The biaxial strain in the (001) plane is adjusted until the mean nearest-neighbour distance of Si2N2O (Cmc2_1) lies within 0.0004 Å of 1.6544 Å. Each run uses PET-MAD-S 1.6 as implemented in UPET. The search is restricted to -2.4, -1.6, -0.8 and 0 %, since runs are possible at these settings alone.

At -1.6 %, the result is 1.6565 Å. It is known that stretching a crystal usually moves its atoms apart. With the current value too high, this fixes the side on which the next setting lies. The run at -2.4 % gave 1.6543 Å. The result meets the target of 1.6544 Å within the tolerance. No further run is needed, and the search ends after two runs. An interpolation between the runs places the exact value of 1.6544 Å at about -2.364 %.